At which share of Si replaced by Ge does the mean nearest-neighbour distance of Si (P6_3/mmc) come to 2.4470 Å, within 0.0060 Å? The search answers this with PBE calculations in the unnamed code. Calculations are available only at 0, 25, 50, 75 and 100 %.

Run 1 is at 0 % and gives 2.3637 Å.
A value that is too low came from the first run. That run used a setting at the end of the range. The remaining candidates all lie on one side. 50 % comes next. The result is 2.4194 Å.
A linear estimate from the last two runs puts the target near 75 %. The closest setting that can be used is 75 %. The run there gives 2.4459 Å.
The result matches the target of 2.4470 Å within the tolerance. No further run is needed.